**Search for a target band gap among crystals of three elements**

The aim is to find which of 11 crystals of three elements has a band gap of 6.3 eV, within 0.2 eV. The band gap is calculated with LAK in VASP, one candidate at a time. Before these calculations, the structures had been relaxed with PBEsol. The following table gives the known mean atomic mass of every candidate.

```
candidate	structure	mean atomic mass (u)
VPb3N3	Cmcm	102.1
Mg2SiO4	spinel	20.1
YAlO3	P6_3/mmc	32.8
Ga2PN	Pm	46.1
GaAlN2	Cm	31.2
ZnCd2Pt	P4/mmm	121.3
Mg6SiGe2	Immm	35.5
MgZnTe2	P-4m2	86.2
Hg2TeS	R3m	140.2
CdNi3C	Pm-3m	60.1
Si7Ge2Sn	R3m	46.1
```

The choice is guided by earlier results for crystals of three elements, in which a higher mean atomic mass was mostly accompanied by a smaller band gap.

The first candidate is MgZnTe2, whose band gap comes out as 2.4 eV.

The result lies below the target, so the search turns to Mg2SiO4, whose mean atomic mass of 20.1 u is lower. Its calculated value is 6.2 eV.

This is close enough to the target of 6.3 eV, and the search among the crystals ends here.